### Which of the crystals that contain barium has the wanted effective hole mass

Among 15 crystals that contain barium, I looked for one with an effective hole mass of 1.19 mₑ, give or take 0.10 mₑ. Each candidate was calculated separately with PBEsol in the unnamed code. From earlier calculations we already know the minimum direct gap of every candidate:

\begin{tabular}{lr}
\hline
candidate & minimum direct gap (eV) \\
\hline
BaLiP (P-62m) & 0.7 \\
Ba3Bi2O6 (I4/mmm) & 0.9 \\
BaCaTi2O6 (R3m) & 2.3 \\
BaPdO3 (P6\_3/mmc) & 1.7 \\
BaScIO2 (Cmcm) & 3.0 \\
BaW2S6 (C2/m) & 0.8 \\
BaCaH4 (Pmn2\_1) & 2.9 \\
BaScBO3F2 (P-62c) & 5.4 \\
Ba2SrS3 (Immm) & 2.2 \\
Ba2Ca3As2O2 (I4/mmm) & 1.1 \\
BaCdSO (Cmcm) & 1.6 \\
Ba8P4H2O (I4/mmm) & 0.6 \\
Ba2TaAsO6 (Fm-3m) & 2.2 \\
BaZr2PbO6 (I-42m) & 3.4 \\
Ba3SrTe4 (Pm-3m) & 1.5 \\
\hline
\end{tabular}

Among crystals that contain barium, the earlier data show minimum direct gap and effective hole mass mostly rising together: a larger minimum direct gap usually means a larger effective hole mass. The choice of candidates follows that. The first candidate is Ba2Ca3As2O2, and its effective hole mass comes out at 0.84 mₑ. The value falls short, so the search moves to a larger minimum direct gap. Ba3SrTe4, with 1.5 eV, comes out at 0.35 mₑ. Ba3SrTe4 went in the opposite direction to what the minimum direct gap suggested, so the minimum direct gap is only a rough guide. Since the result is below the target, I picked a crystal with a larger minimum direct gap, Ba2SrS3 with 2.2 eV, and got 0.54 mₑ. Too low. Moving to a larger minimum direct gap, the next candidate is BaScIO2 (3.0 eV), which gives 0.69 mₑ. Too low means going to a larger minimum direct gap. For BaZr2PbO6 (minimum direct gap 3.4 eV) the result is 1.15 mₑ. It's within the tolerance, so this is the one. Total: five runs.